Question: at which biaxial strain in the (001) plane does the volume per atom of SiGe7 (C2/m) reach 22.36 Å³, within 0.03 Å³? Answered with Tersoff calculations in LAMMPS. Calculations can be done at -0.5, 0, +0.5 and +1 % only.

Run 1 at +0.5 % yields 22.45 Å³.
The value so far is too high. Since stretching a crystal usually gives it more volume, the next setting is 0 %, which gives 22.28 Å³.
Neither 0 % nor +0.5 % gives a result within the tolerance, although the target of 22.36 Å³ lies between them and no setting lies between the two. The nearer result comes from 0 %: 22.28 Å³. Interpolating linearly gives roughly +0.24 % for the setting that would hit the target.